### Finding a crystal with a chosen minimum direct gap among crystals of space group R3m

Among 11 crystals of space group R3m, one is sought whose minimum direct gap is 2.123 eV within 0.070 eV. Calculations with RPBE in SIESTA are run on one candidate after another. We have the volume per atom for all candidates from earlier calculations. They are listed here.

```
candidate     volume per atom (Å³)
Mg2Zn3Cd2Se7                 27.33
Si3Sn                        24.70
CsLaNF                       24.17
GeSiC2                       12.15
GaAlAs2                      24.61
K2TaNbO6                     13.63
MgHfZn3O6                    12.56
MgZnSeS                      24.42
Al2AsP                       22.83
GaAlP2                       21.50
AlInAs2                      27.59
```

For crystals of space group R3m, the volume per atom and the minimum direct gap have mostly moved in opposite directions in earlier results. So we pick candidates with that in mind.

The search opens with Si3Sn, whose minimum direct gap is 0.219 eV. The result is too low. We move to GeSiC2, whose volume per atom is smaller at 12.15 Å³, and get 2.117 eV. This crystal meets the target, and we stop.